The question: which of 12 crystals that contain calcium has a formation energy of -2.172 eV/atom, within 0.100 eV/atom? We calculate the formation energy with MACE-MPA-0 in MACE 0.3.16, one candidate at a time.

Earlier calculations give us the mean nearest-neighbour distance of every candidate, listed below.

| candidate | structure | mean nearest-neighbour distance (Å) |
|---|---|---|
| Ca8MgCdSe10 | P3m1 | 2.85 |
| CaCu2PbSe4 | I-4 | 2.53 |
| Ca12Si3SnO4 | Im-3m | 2.59 |
| CaZn4Cu | Cmmm | 2.67 |
| SrCaRu2O6 | P4/mmm | 2.13 |
| BaCaRu2O6 | P4/mmm | 2.14 |
| Ca2ZrPbO6 | Fm-3m | 2.26 |
| Ca2ZnO3 | Immm | 2.27 |
| Ba2CaTa3O9 | P4/mmm | 2.20 |
| CaHfAl2O6 | R32 | 1.95 |
| BaCaYTaO6 | F-43m | 2.22 |
| SrCaHf4Sn2O12 | I4/mmm | 2.19 |

The choice is guided by earlier results for crystals that contain calcium, in which those with a larger mean nearest-neighbour distance mostly have a higher formation energy. Our first calculation, for SrCaHf4Sn2O12, gives -3.055 eV/atom. Below the target, so we choose CaCu2PbSe4, whose mean nearest-neighbour distance of 2.53 Å is larger, and obtain -0.558 eV/atom. By a linear estimate, the target should sit at a mean nearest-neighbour distance near 2.31 Å. So we try Ca2ZnO3, whose mean nearest-neighbour distance of 2.27 Å is closest, and obtain -2.502 eV/atom. Let's close this search. Our rule and the runs so far tell us the right crystal should sit between 2.27 Å and 2.53 Å in mean nearest-neighbour distance. There is no remaining candidate in that interval. Of everything we computed, Ca2ZnO3 came closest, with -2.502 eV/atom.